Goal: find the biaxial strain in the (010) plane that brings the density of BiSb3Te5Se (Cm) to 6.84 g/cm³ within 0.01 g/cm³, using SevenNet-0+D3(BJ) calculations in SevenNet. I can run the calculation at 0, +0.8, +1.6 and +2.4 % and at no other setting.

The first run, at 0 %, gives 6.89 g/cm³.

It is known that stretching a crystal usually lowers its density. The value I have is too high, so I stepped to +1.6 % on the appropriate side and obtained 6.79 g/cm³.

From the last two runs, a linear estimate points to about +0.80 %, so I chose +0.8 % as the nearest available setting. It gives 6.84 g/cm³.

That is within tolerance, so I stopped there.